Memo: effective electron mass requirement and candidate selection among crystals of space group Cm

Using CP2K with optB88-vdW, 10 crystals of space group Cm are screened one at a time for an effective electron mass of 0.206 mₑ, within 0.040 mₑ. The crystal structures had been relaxed with PBE+D3(BJ) before these calculations.

For each candidate, the band gap is already known from earlier calculations:

```
candidate,band gap (eV)
In3Se2S,0.4
W4Te3S5,0.7
Al2GaBN4,3.1
ZrHf3N4Cl4,2.1
Al2BAsN4,0.8
GaAsP2,0.4
In6TeSe4S,0.6
Bi2Sb2Te4SeS,0.3
ScAl2BN4,2.0
Al2InBN4,1.7
```

For crystals of space group Cm, earlier results link a larger band gap to a larger effective electron mass in most cases. The choice of candidates follows that trend.

First up is ZrHf3N4Cl4, at 0.925 mₑ. That is too high, so a crystal with a smaller band gap is next: In6TeSe4S, with a band gap of 0.6 eV. It gives 0.189 mₑ. The crystal meets the requirement, so no further candidates are checked. Total: two runs.